The question was at which pressure the volume per atom of MnRuAs (P-62m) reached 14.143 Å³, within 0.020 Å³. We answered it with PBEsol calculations in VASP 6.6.1. Runs were possible only at 0, 1.5, 3, 4.5 and 6 GPa.

A first run at 4.5 GPa came out at 13.927 Å³. The current value was too low. The next step followed from the fact that pressure lowers the volume per atom. We chose 3 GPa. It gave 14.030 Å³.

From the last two runs, a straight line gave about 1.4 GPa. We took 1.5 GPa, the closest available. It gave 14.137 Å³. That met the tolerance. The search was over after three runs.